### The pressure of Se (Pm-3m) as a function of volume per atom

We determine the volume per atom at which the pressure of Se (Pm-3m) reaches 11.3 GPa, within 0.8 GPa, using RPBE calculations in VASP 6.6.1. Calculations are available only at 20.486, 21.417, 22.201, 22.349, 23.28, 23.281, 24.211, 25.142 and 26.073 Å³.

A first run at 24.211 Å³ returns -2.2 GPa. The value so far is too low. Since a smaller volume means a higher pressure, the next run used 22.349 Å³, which gave 3.0 GPa.

The linear estimate from the last two runs places the target near 19.377 Å³. We run at 20.486 Å³, the closest available setting, and obtain 11.2 GPa. This result lies within the tolerance, which ends the search after three runs.